One at a time, 13 crystals of three elements are calculated with PET-OMAD-S in UPET 0.3.1 until one has an elastic constant C11 of 85 GPa, within 20 GPa. Earlier calculations give the volume per atom of each candidate, as listed below.

```
candidate                 volume per atom (Å³)
Ga5In2As7 (R3m)                          24.31
PdIrGe (P4/nmm)                          15.37
RbKH2 (R-3m)                             24.16
ScNbB4 (P6/mmm)                           9.35
Hf2TaC3 (P-3m1)                          11.73
MgCdTe2 (P-4m2)                          33.78
Mg5ZnTe6 (P31m)                          32.43
HfV3N4 (Pm-3m)                            9.31
LiCuSb (P6_3mc)                          17.44
KZnF3 (cubic perovskite)                 13.32
NaLiS (half-Heusler)                     19.38
MoTe3O12 (R-3)                           12.79
AlWN2 (P3m1)                             11.02
```

In earlier results for crystals of three elements, the elastic constant C11 was mostly lower where the volume per atom was larger. This rule, limited to crystals of three elements, informs the selection.

PdIrGe is calculated first and gives 235 GPa. Since the value is too high, NaLiS is chosen for its larger volume per atom of 19.38 Å³. Its result is 72 GPa. This is the crystal that was looked for, so the search ends here.